For BaSrTi2O6 (P4/mmm), the pressure is sought at which the mean nearest-neighbour distance comes to 2.098 Å, with a tolerance of 0.002 Å. Each run is a PBE calculation in Quantum ESPRESSO 7.5. Calculations are available only at 0, 3, 6 and 12 GPa.

Beginning at 0 GPa, the calculation returns 2.140 Å. It is known that pressure usually brings the atoms closer together. Given a result that is too high, the search continued with 6 GPa, which gave 2.117 Å. From a linear estimate through the last two points, the target lies at about 11.0 GPa. The next run therefore uses 12 GPa and gives 2.097 Å. The result is close enough to 2.098 Å to lie within the tolerance, so the search stops here.